### Finding the thickness of a film with (010) faces that gives MgZn2O3 (Imm2) a target electron affinity

The goal is the thickness of a film with (010) faces that brings the electron affinity of MgZn2O3 (Imm2) to 4.463 eV, within 0.030 eV. We calculate with PBEsol in VASP 6.6.1. A run is possible at 4.8, 9.7, 14.5 and 19.4 Å, and at no setting in between or beyond.

The first run, at 19.4 Å, gives 4.718 eV. A value that is too high at the outermost setting leaves only one direction open. The search therefore tries 9.7 Å next and obtains 4.462 eV. This value falls within the tolerance of the target, so the search ends here after two runs.